Finding the thickness of a film with (10-10) faces at which NbMo2 (P-3m1) reaches a given density of states near the Fermi level

Using WC in Quantum ESPRESSO, we search for the thickness of a film with (10-10) faces at which the density of states near the Fermi level of NbMo2 (P-3m1) lies within 0.020 states/eV per atom of 0.771 states/eV per atom. We start from structures that had already been relaxed with r2SCAN. Runs are available only at 3.9, 7.7, 11.6 and 15.5 Å, and no intermediate settings may be used.

We begin at 15.5 Å and obtain 0.726 states/eV per atom.

The value from the first run, made at an extreme setting, is too low. Because no setting lies further out on that side, the search must turn toward the others, and the next run, with 11.6 Å, gives 0.775 states/eV per atom. That is close enough to 0.771 states/eV per atom to meet the tolerance, and the search is therefore finished.